# Finding the share of S replaced by Te that gives W2MoSe2S4 (single layer) the wanted band gap

For W2MoSe2S4 (single layer), the band gap should come to 1.228 eV, within 0.020 eV, and the task is to find the share of S replaced by Te that does this. Calculations are made with WC in GPAW. These calculations start from structures relaxed earlier with r2SCAN. Runs are possible only at the following settings: 0, 25, 50, 75 and 100 %.

I start at 25 %, which gives 1.485 eV. That is too high. With one run it is not yet clear which way to go, so a second run is made at 75 %. It gives 1.236 eV. With this result inside the tolerance, the search is complete after two runs.